Among 9 crystals that contain selenium, we looked for one with a band gap of 1.13 eV, within 0.05 eV. The band gap was calculated with G0W0@HSE06 in VASP 6.6.1, candidate by candidate. A prior relaxation with PBEsol supplied the crystal structures.

Each candidate came with a known mean atomic mass, shown below.

```
candidate           mean atomic mass (u)
Cd4Te2SeS (Cm)                       102
AlTlSe2 (I4/mcm)                      97
AlGaTl2Se4 (I-42m)                   103
SrMnSeO6 (P312)                       35
ZnHgSeS (P3m1)                        94
Zn4Te2SeS (Cm)                        78
HgPbSeS (P3m1)                       130
ZnCd3Se4 (P-43m)                      90
GaTlSe2 (I4/mcm)                     108
```

For crystals that contain selenium, earlier data linked mean atomic mass and band gap. A higher mean atomic mass mostly came with a smaller band gap. That guided which candidate we tried.

ZnHgSeS was calculated first. The band gap was 1.50 eV. Too high. The next candidate needed a higher mean atomic mass. AlGaTl2Se4 had 103 u and gave 1.24 eV. Fitting a straight line to the last two results gave a mean atomic mass of about 107 u. The next run was on GaTlSe2, with 108 u. The value was 1.16 eV. That was within the tolerance, so this crystal was the one sought. No more crystals were tried.